A crystal with a chosen band gap among crystals that contain indium

Which of 11 crystals that contain indium has a band gap of 0.58 eV, within 0.07 eV? We calculate the band gap for one candidate at a time, using r2SCAN in VASP. Before these calculations, the structures had been relaxed with a different method, PBE. The mean atomic mass of each candidate is already known. It is listed below.

| candidate | structure | mean atomic mass (u) |
|---|---|---|
| Lu2AlGaIn2N6 | Pm | 63.4 |
| GaInS3 | R3c | 56.1 |
| Na3In2Cl5 | C2/m | 47.6 |
| In3Au7Sn2Bi3 | P3m1 | 172.5 |
| InN | rock salt | 64.4 |
| Ga2InN3 | P3m1 | 49.4 |
| AlGaInAs3 | Imm2 | 72.7 |
| AlIn | R-3m | 70.9 |
| In4AsP2N | R3m | 76.3 |
| In3Sb2As | Imm2 | 110.5 |
| GaIn4Sb5 | R3m | 113.8 |

For crystals that contain indium, earlier results show that the mean atomic mass and the band gap mostly move in opposite ways. So a higher mean atomic mass points to a smaller band gap. I chose candidates with this in mind.

The search begins with Na3In2Cl5. Its band gap is 3.00 eV. The result is above the target. The next candidate should have a higher mean atomic mass. We choose GaIn4Sb5, at 113.8 u. It gives 0.00 eV. A straight line through the last two results puts the target at a mean atomic mass of about 101.0 u. Of the crystals left, In3Sb2As comes closest, at 110.5 u. It gives 0.00 eV. The result is below the target. The next candidate should have a lower mean atomic mass. We choose In4AsP2N, at 76.3 u. It gives 0.00 eV. Since the result is too low, we look for a lower mean atomic mass. GaInS3 has 56.1 u. Its result is 0.63 eV. This is within the tolerance. So this crystal is the one, found after five runs.